### The biaxial strain in the (0001) plane at which WMoSe2S2 (P-6m2) reaches a target volume per atom

We search for the biaxial strain in the (0001) plane that sets the volume per atom of WMoSe2S2 (P-6m2) to 16.8 Å³ within 0.1 Å³. Each run uses GFN1-xTB in tblite 0.8.0. Calculations are available only at -4.5, -3, -1.5 and 0 %.

We start at 0 %. This gives 18.2 Å³. The result to date is too high. The next step follows from the fact that stretching a crystal usually gives it more volume. Setting −3 % gives 17.3 Å³. A linear estimate places the target near −4.7 %. The closest available setting is −4.5 %. The run gives 16.8 Å³. The target, 16.8 Å³, is thus met within the tolerance. In total the search took three runs.